The task is to find the biaxial strain in the (001) plane that brings the volume per atom of Ag3Sb (Pmm2) to 19.78 Å³, within 0.01 Å³. Each run uses r2SCAN in VASP 6.6.1. Runs are possible at 0, +0.5, +1 and +1.5 % only.

At 0 %, the first calculation gives 19.71 Å³. So far the result is too low, and stretching a crystal usually gives it more volume. The next run therefore uses +1 % and yields 19.84 Å³. A straight line through the last two runs reaches the target at about +0.54 %. The nearest available setting is +0.5 %, and it gives 19.78 Å³. This meets the target of 19.78 Å³ within the tolerance, so no further run follows.